Adjusting the pressure to set the volume per atom of ZrS2 (CdI2 type)

To determine at which pressure the volume per atom of ZrS2 (CdI2 type) comes to 19.5 Å³ (within 0.2 Å³), we performed a series of PBE+D3(BJ) calculations with the unnamed plane-wave code. Runs can be carried out only at -1, 0, 0.9, 1.8, 2.1, 4.2, 4.5, 9, 15, 18, 22.5, 30, 45 and 60 GPa, with no intermediate settings.

We began at 0 GPa, which yields 21.8 Å³. So far the value is too high. It is known that pressure lowers the volume per atom, and the search therefore continues with 4.2 GPa, for which we obtain 20.0 Å³. The linear estimate based on the last two runs is about 5.37 GPa, and the closest setting that can be used, 4.5 GPa, gives 19.9 Å³. The last step went in the right direction but not far enough, so we continued further to 15 GPa, which gives 17.7 Å³. Because the target lies between the values found at 4.5 GPa and 15 GPa, a run at 9 GPa, between these settings, followed and gave 18.8 Å³. The target of 19.5 Å³ lies between the results for the neighbouring settings 4.5 GPa and 9 GPa, but neither result is within the tolerance. The closer of the two is 4.5 GPa, with 19.9 Å³, and a straight line between the two results reaches the target at about 6.14 GPa.

A full record of these runs, arranged in the order in which they were performed, is given in the table that follows.

| pressure (GPa) | volume per atom (Å³) |
|---|---|
| 0 | 21.8 |
| 4.2 | 20.0 |
| 4.5 | 19.9 |
| 15 | 17.7 |
| 9 | 18.8 |